This search finds the biaxial strain in the (010) plane for which the density of ZrMoO5 (Pm) equals 4.56 g/cm³ within 0.01 g/cm³. Calculations: PBE, VASP 6.6.1. We can only run the calculations at -1, -0.5, 0, +0.5 and +1 %.

A first calculation at 0 % returns 4.51 g/cm³. Because stretching a crystal usually lowers its density, a result that is too low calls for a move toward −1 %. That run gives 4.59 g/cm³.

The linear estimate is about −0.62 %. We use −0.5 %, the nearest setting, and obtain 4.55 g/cm³. This is within the tolerance, so the search ends.